### Adjusting biaxial strain in the (001) plane to reach a target volume per atom in LaPbB12 (P4/mmm)

Target for this search: a volume per atom of 10.280 Å³ for LaPbB12 (P4/mmm), within 0.040 Å³, set by choosing the biaxial strain in the (001) plane. The runs are done with PET-MAD-S 1.6 in UPET 0.3.1. Runs are possible only at the following settings: -2, -1, 0, +1 and +2 %.

A first run at −2 % comes out at 10.080 Å³.
Our value at this stage is too low, and stretching a crystal usually gives it more volume. The next setting is therefore −1 %, with a result of 10.261 Å³.
This lies within the tolerance, so the search ends here.